A target mean nearest-neighbour distance of 2.026 Å, with a tolerance of 0.003 Å, is set for Zn2CdHg3O6 (P3m1). The required pressure is located by calculations with r2SCAN in VASP 6.6.1. Only the settings 0, 3, 6, 9 and 12 GPa are available for runs.

The initial calculation is performed at 0 GPa and yields 2.076 Å.

Because pressure usually brings the atoms closer together, and the value so far is too high, the search was moved to 6 GPa. A value of 2.036 Å was found.

The change was in the right direction but too small. A further step to 9 GPa is made and gives 2.019 Å.

2.026 Å is bracketed by the results for 6 GPa and 9 GPa, two neighbouring settings, but neither result is within the tolerance, so no setting is found. The nearest result, 2.019 Å, was obtained for 9 GPa. Interpolation along a straight line between the two gives about 7.8 GPa.